I was looking for one among 12 crystals that contain scandium with a formation energy of -0.908 eV/atom, to within 0.080 eV/atom. Each candidate was calculated in turn in Quantum ESPRESSO using PBEsol.

I started from the volume per atom values that earlier calculations had produced for the candidates:

<table>
<tr><th>candidate</th><th>volume per atom (Å³)</th></tr>
<tr><td>La2ScAlO6 (P4/mmm)</td><td>11.86</td></tr>
<tr><td>Sc3Al4Ni (Im-3m)</td><td>17.21</td></tr>
<tr><td>ScRhS (half-Heusler)</td><td>16.67</td></tr>
<tr><td>ScFeBiSbO6 (R3)</td><td>13.01</td></tr>
<tr><td>Sc2Al2GaAs5 (Imm2)</td><td>24.64</td></tr>
<tr><td>Sc3B5N8 (Cm)</td><td>9.33</td></tr>
<tr><td>Y2ScCu3O6 (C2/m)</td><td>14.16</td></tr>
<tr><td>ScAuSi (P-62m)</td><td>16.94</td></tr>
<tr><td>ScAlCdAg (F-43m)</td><td>18.25</td></tr>
<tr><td>ScPb3Se4 (Pm-3m)</td><td>26.48</td></tr>
<tr><td>ScPb2BiO6 (P4/mmm)</td><td>14.17</td></tr>
<tr><td>ScInN2 (P4/nmm)</td><td>11.84</td></tr>
</table>

I relied on a trend seen in earlier results for crystals that contain scandium: a larger volume per atom mostly came with a higher formation energy.

1. My first pick was Sc3Al4Ni, with a result of -0.339 eV/atom.
2. Too high, so I moved to a smaller volume per atom and tried ScPb2BiO6, whose volume per atom is 14.17 Å³. The result was -1.570 eV/atom.
3. A straight line through the last two results put the target at a volume per atom of about 15.80 Å³. Of the crystals left, ScRhS came nearest (16.67 Å³), and it gave -1.079 eV/atom.
4. Joining the last two results with a straight line gave about 17.54 Å³ for the volume per atom needed. I picked ScAuSi (16.94 Å³), the nearest one left, and got -0.837 eV/atom.

That matched the target of -0.908 eV/atom within the tolerance, which made this crystal the answer.